We ask at which biaxial strain in the (0001) plane the mean nearest-neighbour distance of ZnCdTeSe (R3m) reaches 2.569 Å, within 0.001 Å. We answer this with PBE calculations in VASP. Calculations are available only at -1.6, -0.8, 0, +0.8 and +1.6 %.

The initial setting is 0 %. It yields 2.583 Å. The current result is too high. It is known that stretching a crystal usually moves its atoms apart. This points to -0.8 %, which yields 2.576 Å. Fitting a straight line to the last two points gives roughly -1.60 %. The nearest setting we can use is -1.6 %. It returns 2.569 Å. With this result inside the tolerance, the search stops.